Using VASP with r2SCAN, the density is calculated for one candidate at a time, to find which of 15 crystals of space group P6/mmm has a value of 3.5 g/cm³, within 0.6 g/cm³.

For every candidate, the mean atomic mass is already available, as shown below.

```
candidate  mean atomic mass (u)
Ag                          108
Rb2Ag                        93
Ge                           73
LaHg2                       180
TaAs                        128
AlNi2                        48
SnP2                         60
Al2Ru                        52
Re                          186
InSe                         97
MgB2                         15
Sc                           45
Hg                          201
Ta2W                        182
InW2                        161
```

The choice of candidates was guided by a trend seen in earlier results for crystals of space group P6/mmm: those with a higher mean atomic mass mostly have a higher density.

Starting with Al2Ru, the density comes out as 6.1 g/cm³.

The result lies above the target, so MgB2 is tried next, as its mean atomic mass is lower (15 u). It gives 2.7 g/cm³.

The last two results give a straight line. The target lies at a mean atomic mass of about 24 u. Of the candidates left, Sc is closest (45 u). It gives 3.0 g/cm³.

Since this lies within the tolerance, this crystal is the one being searched for.